Here the task is to find the share of N replaced by P that brings the volume per atom of BN (P6_3/mmc) to 9.3 Å³, with a tolerance of 0.4 Å³. The runs are done with GFN1-xTB in tblite 0.8.0. Runs are possible at 0, 33.3, 66.7, 83.3 and 100 %, and at no other settings.

My first calculation is at 100 %. It gives 17.0 Å³.

My first run used a setting at one end of the range, and the value came out too high. That leaves settings on one side only, so I try 66.7 % next, which gives 13.1 Å³.

Drawing a straight line through the last two results, I expect the target near 34 %. I take the closest available setting, 33.3 %, and get 10.8 Å³.

The linear estimate from the last two runs is about 12 %. The nearest setting I can use is 0 %, and there I obtain 9.3 Å³.

This is near enough to 9.3 Å³, and the search is finished.